We want the pressure at which V2RuMo (Heusler) has a minimum optical phonon frequency of 207.33 cm⁻¹, to within 0.60 cm⁻¹. The runs below use PBEsol in VASP 6.6.1. Keep in mind that the calculations are available at 0, 1.5, 3, 4.5 and 6 GPa and at no other settings.

We start at 0 GPa. This gives 200.93 cm⁻¹. We began at the edge of the range of settings, and the value fell short. The search can only continue on the remaining side, and the next candidate is 1.5 GPa, giving 204.06 cm⁻¹.

A linear estimate from the last two runs puts the target near 3.1 GPa. We run at 3 GPa, the closest available setting, and get 207.12 cm⁻¹. That meets the target within the tolerance, which ends the search after three runs.